A search among crystals that contain titanium for a prescribed formation energy

Using SIESTA at the vdW-DF-cx level, we calculate the formation energy of 9 crystals that contain titanium one at a time until a value of -0.69 eV/atom, within 0.09 eV/atom, is found. The candidates are listed below together with their mean nearest-neighbour distance, as obtained in earlier calculations.

```
candidate           mean nearest-neighbour distance (Å)
SrTiNi2As2 (R3m)                                   2.44
TiHgCl2O2 (Pmm2)                                   2.18
TiTaSi2Ge2 (C2)                                    2.59
TiWSi4 (Amm2)                                      2.57
TiIrO4 (Cmmm)                                      1.97
Ti3Al2W3C4 (P3m1)                                  2.23
SrTiNi2Bi2 (R3m)                                   2.58
ZrTiPb2O6 (R3m)                                    2.10
Sr2TiRuO6 (P4/mmm)                                 2.10
```

Among crystals that contain titanium, previous calculations show that a larger mean nearest-neighbour distance generally accompanies a higher formation energy. The selection is informed by this correlation.

The initial calculation, for TiWSi4, returns a formation energy of -0.27 eV/atom.

As this exceeds the target, a crystal with a smaller mean nearest-neighbour distance is chosen next: SrTiNi2As2, with 2.44 Å, which gives -0.70 eV/atom.

The result agrees with -0.69 eV/atom within the tolerance, so this crystal is the one sought.